Using r2SCAN in VASP 6.6.1, we look for the pressure that brings the mean nearest-neighbour distance of VWO5 (I4mm) to 1.806 Å, within 0.002 Å. Calculations are available at 0, 2.5, 5 and 7.5 GPa and at no other settings.

We start at 0 GPa. This gives 1.817 Å.

We know that pressure usually brings the atoms closer together. With the current value too high, this points to 5 GPa as the next setting, which gives 1.796 Å.

The last two runs define a straight line, which crosses the target at about 2.6 GPa. At 2.5 GPa, the nearest available setting, the result is 1.806 Å.

This meets the tolerance, and the search finishes.

The table below lists all the runs described above, in the order in which they were carried out.

```
pressure (GPa)  mean nearest-neighbour distance (Å)
0                                             1.817
5                                             1.796
2.5                                           1.806
```